For VW3Si4Ge4 (Imm2), the pressure is varied until the lattice parameter b is within 0.007 Å of 9.113 Å. All runs use SevenNet-0 in SevenNet. Runs exist for 0, 2.5, 5 and 7.5 GPa only. Other settings are not covered.

Run 1: 0 GPa, result 9.249 Å. The current value is too high. Since pressure usually shortens the lattice parameters, the next setting is 2.5 GPa, which gives 9.200 Å. Fitting a straight line to the last two results puts the target near 6.9 GPa. The run at 7.5 GPa, the closest available setting, gives 9.110 Å. That lies within the tolerance, so no further runs are made.